This search concerns Ba2AgSb (Heusler). We want the shear strain between [110] and [001] at which its mean nearest-neighbour distance is 3.6156 Å, within 0.0030 Å. All runs use PBE in VASP. You can run the calculation at 0, +1.12, +2.25 and +3.38 %, but at no other setting.

At +1.12 %, the first run gives 3.5949 Å.
Too low. With only one run, the direction is unknown. So we try 0 % next and get 3.6155 Å.
This lies within the tolerance. The search took two runs.